Calculations with SCAN in GPAW are carried out at several settings of share of Ga replaced by Al in order to determine where the band gap of GaSb (zinc blende) reaches 0.39 eV, within 0.05 eV. All calculations were performed on structures that had been relaxed beforehand with PBEsol. The set of admissible settings is restricted to 25, 50, 75 and 100 %.

The search begins at 100 %, where the result is 1.42 eV. At the extreme setting used first, the computed value is too high. The remaining settings lie on a single side, and 75 % is taken next. It gives 0.60 eV. Since the previous step moved toward the target without reaching it, the setting is advanced to 25 %, where the result is 0.38 eV. The deviation from 0.39 eV is within the tolerance. The search is therefore complete after three runs. From the runs on either side, the setting that gives exactly 0.39 eV is estimated by interpolation to be about 27.3 %.